Locating a crystal of a given shear modulus among crystals that contain titanium

We ask which of 9 crystals that contain titanium has a shear modulus of 113.9 GPa, within 3.0 GPa, and calculate the shear modulus one candidate at a time with PBEsol in the unnamed plane-wave code.

The table below lists the formation energy of every candidate from earlier calculations.

| candidate | formation energy (eV/atom) |
|---|---|
| TiCu3 (Fm-3m) | -0.08 |
| ZrTi2NbN4 (P4/mmm) | -1.69 |
| TiTaAg2 (P-6m2) | 0.21 |
| Ti4Al3Si5 (Cm) | -0.56 |
| BaSrZrTiO6 (F-43m) | -3.29 |
| TiTaGe (I4/mmm) | -0.52 |
| YTiGa (P4/nmm) | -0.44 |
| TiWO4 (Cmmm) | -2.50 |
| Ti2PtSi2 (P4/mbm) | -0.97 |

Earlier results for crystals that contain titanium show that those with a higher formation energy mostly have a lower shear modulus. This guides the choice of candidates.

The search starts with TiTaGe and yields 39.7 GPa.

The result falls short of the target. We therefore pick TiWO4, whose formation energy is lower at -2.50 eV/atom, and obtain 112.5 GPa.

The search therefore ends with this crystal after two runs.